# Crystals that contain gallium and the search for a wanted Young's modulus

Using PET-OMAD-S in UPET, we calculate the Young's modulus of 10 crystals that contain gallium one after the other until one reaches 179.2 GPa within 5.0 GPa. The following table gives, for every candidate, the mean nearest-neighbour distance known from earlier calculations.

```
candidate          mean nearest-neighbour distance (Å)
NbGaC2 (P3m1)                                   2.0173
Ga6As (R-3m)                                    2.4239
AlGa2In2N5 (C222)                               1.9900
Mg4GaSb (R-3m)                                  2.7419
Ga3In3Sb5N (Cm)                                 2.4643
GaInSb2 (I-42d)                                 2.6950
GaIn2Sb2P (I-4m2)                               2.6169
Ga4B3P7 (Cm)                                    2.0946
GaAuSnS4 (I-4)                                  2.3376
Al3GaIn4N8 (P3m1)                               1.9747
```

The choice of the next candidate follows a trend seen in earlier results for crystals that contain gallium: a larger mean nearest-neighbour distance mostly comes with a lower Young's modulus.

1. For Ga3In3Sb5N, our first candidate, the calculation yields 60.0 GPa.
2. This result is too low, so we turn to a crystal with a smaller mean nearest-neighbour distance: Al3GaIn4N8, whose mean nearest-neighbour distance is 1.9747 Å. It gives 182.4 GPa.

This is the crystal the search looks for, and the search ends after two runs.